Which strain along [001] under uniaxial stress gives GaSb (zinc blende) a volume per atom of 27.628 Å³, to a tolerance of 0.010 Å³? Runs with SevenNet-l3i5+D3(BJ) in SevenNet 0.13.0 settle the question. The settings open to calculation are restricted to 0, +1, +2 and +3 %.

At 0 %, the starting point, the result is 27.490 Å³.

The last value was too low, and stretching a crystal usually gives it more volume. Accordingly, +2 % is tried next and yields 27.633 Å³.

This falls within the tolerance of the target, so the search ends.

By interpolation between runs, the setting for exactly 27.628 Å³ is roughly +1.93 %.